We set out to find which thickness of a hydrogen-capped film with (001) faces gives Si (diamond) an ionisation energy of 5.094 eV, within 0.030 eV, by calculating with PBE in GPAW. Any answer has to come from a short list, since runs are available at 5.5, 9.6, 13.7 and 17.8 Å and nowhere in between.

The opening run is made at 17.8 Å and returns 4.864 eV.

The search began at an extreme setting, and the result came out too low. That leaves settings on one side only. Trying 13.7 Å next gives 4.936 eV.

The change was in the right direction, though too small. Pushing on to 9.6 Å gives 5.109 eV.

That is within the tolerance, so the search stops here.

The table that follows brings together every run mentioned so far, in the order in which it was made.

```json
[
  {"thickness (Å)": 17.8, "ionisation energy (eV)": 4.864},
  {"thickness (Å)": 13.7, "ionisation energy (eV)": 4.936},
  {"thickness (Å)": 9.6, "ionisation energy (eV)": 5.109}
]
```